**Which of the crystals that contain silicon has the wanted minimum direct gap?**

Using PBEsol calculations in GPAW 26.7.0 with local orbitals, one crystal at a time, we look among 11 crystals that contain silicon for a minimum direct gap of 3.364 eV, within 0.100 eV. We start from structures that had already been relaxed with r2SCAN.

For each candidate we already know the mean atomic mass, as shown in the following table.

```
candidate       structure  mean atomic mass (u)
SiGeSn2Se4S4           C2                    65
SiGe3O8              C2/m                    31
SiGe          zinc blende                    50
BeSiN2             Pca2_1                    16
HfSi2GeO8            Pmmm                    36
Si7Sn               I-42m                    39
Hf2SiSnO8            Imm2                    53
Si5Ge6Sn               Cm                    58
SiC                P6_3mc                    20
SiSn             wurtzite                    73
Si5Ge3               Pmm2                    45
```

Earlier results for crystals that contain silicon show that mean atomic mass and minimum direct gap mostly move in opposite directions, so that a higher mean atomic mass tends to go with a smaller value of minimum direct gap. We use this to guide the choice among the candidates.

The first candidate is BeSiN2, and its minimum direct gap comes out as 4.874 eV. Since the result is too high, we choose HfSi2GeO8, whose mean atomic mass of 36 u is higher. The calculation gives 1.408 eV. From a linear estimate through the last two results, the target should lie at a mean atomic mass near 25 u. Of the candidates still open, SiC at 20 u is nearest. It gives 3.333 eV. This crystal is therefore the one we were looking for.